We look for the share of Te replaced by Se at which Bi5SbTe9 (single layer) has a formation energy of -0.308 eV/atom, within 0.005 eV/atom, and run PET-OMat-S calculations in UPET to find it. Only 0, 11.1, 66.7, 77.8 and 100 % are available as settings for the runs.

We start at 66.7 % and get -0.298 eV/atom. The value is too high. With only one run we cannot tell the direction, so a second run at 77.8 % follows and gives -0.310 eV/atom. With this result inside the tolerance, the search is complete.